## Ionisation energy of ZnTe (zinc blende) as a function of thickness of a film with (110) faces

For ZnTe (zinc blende), the ionisation energy depends on the thickness of a film with (110) faces. This search finds the thickness of a film with (110) faces that gives an ionisation energy of 5.625 eV, within 0.004 eV. The calculations are done with HSE06@PBE in GPAW. The calculations start from structures that had already been relaxed with PBEsol. The available settings are limited to 6.4, 10.7, 15 and 19.3 Å.

The starting setting is 15 Å. The calculated value there is 5.607 eV. The value is too low. One run is not enough to know which way to go. A second run at 6.4 Å provides this. It gives 5.685 eV.

The results at 6.4 Å and 15 Å bracket the target. The next run therefore uses 10.7 Å, which lies between them. It gives 5.625 eV. The result matches the target of 5.625 eV within the tolerance. No further runs are needed.